### Locating the pressure at which ThB12 (Fm-3m) attains a required lattice parameter a

At which pressure does the lattice parameter a of ThB12 (Fm-3m) come to 7.5427 Å within 0.0050 Å? This was determined from a series of r2SCAN+rVV10 calculations performed with VASP. Runs are available at 0, 2.5, 5 and 10 GPa and at no other settings.

A calculation at 0 GPa gives a value of 7.5938 Å. Given that pressure usually shortens the lattice parameters, and that the value found so far is too high, the search continues at 5 GPa. The result there is 7.5423 Å. This meets the target within the tolerance, and the search is therefore complete.